Which of 9 crystals that contain tin has a minimum direct gap of 1.638 eV, to within 0.100 eV? To answer this, the minimum direct gap is calculated for individual candidates in turn, using LDA in VASP. The geometries were taken from an earlier relaxation with r2SCAN+rVV10.

The mean atomic masses of the candidates are known beforehand and are tabulated below.

\begin{tabular}{lr}
\hline
candidate & mean atomic mass (u) \\
\hline
Ca2GeSnF8 (P4mm) & 35 \\
SnHCl2 (P2\_1/c) & 48 \\
TaSn2BiO6 (Pmm2) & 72 \\
PtSn2Se3S3 (Cm) & 85 \\
Sn2SeS (Pmn2\_1) & 87 \\
Ba2GeSnF8 (P4mm) & 51 \\
GeSnPb2F8 (P4mm) & 63 \\
GeSnSeS (Pm) & 76 \\
Sr2GeSnF8 (P4mm) & 43 \\
\hline
\end{tabular}

The selection relies on a trend seen in earlier results for crystals that contain tin: those with a higher mean atomic mass mostly have a smaller minimum direct gap.

A first calculation, for Ba2GeSnF8, gives 3.468 eV. With the result too high, a candidate with a higher mean atomic mass is selected, namely GeSnSeS at 76 u. It yields 0.921 eV. The linear estimate based on the last two results corresponds to a mean atomic mass of approximately 69 u. The next candidate is therefore TaSn2BiO6, with 72 u, which gives 1.588 eV. The crystal sought has thus been found after three runs.